Calculations with SevenNet-l3i5 in SevenNet were used to find which of 12 crystals that contain silicon has a Debye temperature of 441.0 K, within 20.0 K. We calculated one candidate at a time. The following table reports, for each candidate, the mean nearest-neighbour distance obtained in earlier calculations.

\begin{tabular}{lrr}
\hline
candidate & structure & mean nearest-neighbour distance (Å) \\
\hline
TiNiSi & half-Heusler & 2.407 \\
Ti5AlSiC3 & R3m & 2.248 \\
LiAlSi & P4/nmm & 2.642 \\
Si4GeC3 & P-43m & 1.999 \\
PdPtSiGe & Pm & 2.497 \\
SiGe & Pmm2 & 2.402 \\
Si4PbC5 & R3m & 1.931 \\
W3SiGe5 & Fmm2 & 2.683 \\
TaSi2C3 & Imm2 & 1.934 \\
SiGePb2O8 & C2/m & 1.884 \\
SiGe9 & Imm2 & 2.459 \\
SiSn & NiAs type & 2.852 \\
\hline
\end{tabular}

For crystals that contain silicon, earlier results indicate that the Debye temperature is mostly lower where the mean nearest-neighbour distance is larger. The choice of candidates follows this trend.

For the first candidate, TaSi2C3, the Debye temperature came out as 484.6 K. The value was too high. The next candidate, Si4GeC3, has a larger mean nearest-neighbour distance of 1.999 Å, and it gave 640.9 K. With Si4GeC3, the result moved away from the target. This shows that the mean nearest-neighbour distance is not the whole story. Since the value was above the target, we chose a crystal with a larger mean nearest-neighbour distance. The choice was TiNiSi, at 2.407 Å, which gave 449.3 K. It is therefore the crystal that was looked for. The search required three runs.